I searched for the biaxial strain in the (001) plane at which the density of Na2Re2AsP (P4mm) comes to 7.401 g/cm³, with a tolerance of 0.020 g/cm³, running PBE in VASP. I can only run the calculations at -1.5, 0, +1.5 and +3 %, so the answer has to come from one of those settings.

I started at 0 % and got 7.673 g/cm³. At this point the value is too high. Since stretching a crystal usually lowers its density, I moved to +3 %, which gave 7.413 g/cm³. That is within the tolerance, so I stopped there.